For SiSnC2 (P3m1), we ask which strain along [0001] under uniaxial stress gives a density of 5.50 g/cm³, with a tolerance of 0.01 g/cm³, and answer it with PBEsol runs in GPAW 26.7.0. Runs can be performed at -3, -2, -1 and 0 %, but not at any intermediate setting.

At 0 %, the first result is 5.42 g/cm³. Given that stretching a crystal usually lowers its density, we step from a result that is too low to -2 %. There we find 5.50 g/cm³. The result falls within the tolerance, and no further runs are needed.